The task is to find, among 13 crystals that contain aluminium, a crystal with a Young's modulus of 152 GPa, within 6 GPa. The Young's modulus is computed for one candidate after another, using MACE-MPA-0 in MACE.

Before starting, we collect the formation energy of each candidate. These results come from earlier calculations and appear in the table below.

| candidate | structure | formation energy (eV/atom) |
|---|---|---|
| Al4GaIn2P7 | Imm2 | -0.472 |
| Zr4AlCdC2 | P-6m2 | -0.642 |
| Al3InSb2As2 | Cmm2 | -0.251 |
| Al3Co2 | P-3m1 | -0.460 |
| Al2Ga2GeSb2Te | C2 | -0.162 |
| Al2CuAgTe4 | I-42m | -0.354 |
| TaAlO4 | I4_1/amd | -3.005 |
| TiAlNiRh | P4mm | -0.736 |
| Al3Ni2Cu | P4mm | -0.420 |
| Zn2AlGa3O8 | R-3m | -2.138 |
| AlInO3 | R-3 | -2.394 |
| TiAlCu2 | P4mm | -0.211 |
| Al2In3As4P | R3m | -0.322 |

For crystals that contain aluminium, earlier results link the formation energy to the Young's modulus. A higher formation energy mostly comes with a lower Young's modulus. The search follows this trend.

1. Step 1: calculate Al2CuAgTe4. The result is 45 GPa.
2. The result falls short of the target. The next candidate should have a lower formation energy. We take Zn2AlGa3O8, whose formation energy is -2.138 eV/atom, and obtain 201 GPa.
3. The result exceeds the target. The next candidate should have a higher formation energy. We take Zr4AlCdC2, whose formation energy is -0.642 eV/atom, and obtain 149 GPa.

This lies within the tolerance. The search therefore stops at this crystal.